# Matching a wanted band gap within crystals of space group Cm

Search over 11 crystals of space group Cm for a band gap of 4.0 eV, within 0.1 eV. One HSEsol calculation per candidate, run in VASP. Before the calculations, each structure was relaxed using r2SCAN.

The mean atomic mass is already known for every candidate:

```
candidate,mean atomic mass (u)
Ni5Pd3B4,55
ZrTi2GeO8,32
Y3Sc2Ga3N8,42
Sc2AlGaSe6,66
Ta2Nb4AsP5,80
Ga2In2AsP3,67
ScAl2InSe6,69
MgZn2S3,42
AlGa2In3P6,58
AlGaIn2P4,56
MgZn2O3,34
```

The choice of candidates follows a trend seen earlier for crystals of space group Cm. Those with a higher mean atomic mass mostly have a smaller band gap. Run 1, MgZn2O3: 3.1 eV. Below target. Next is ZrTi2GeO8, with a lower mean atomic mass of 32 u: 4.0 eV. This crystal is the one that was looked for, and the search ends.